So, for SiO2 (P3_221): which biaxial strain in the (0001) plane brings its strain normal to the plane to 0.283 %, to within 0.050 %? We'll work it out with r2SCAN, using the unnamed code. We can only run it at -2, -1, +1 and +2 %, so those are the settings to pick from.

The first run, at +2 %, gives −0.406 %. So far the result is too low. The physics helps here: a crystal that is stretched in a plane usually gets thinner across it. Following that, we pick +1 %, which comes out at −0.211 %. A linear estimate based on the last two runs says about −1.5 %. The nearest setting we have is −2 %, giving 0.512 %. A straight line through the last two runs hits the target at about −1.0 %. The nearest setting we can use is −1 %, which gives 0.251 %. So we're within the tolerance, and that ends the search.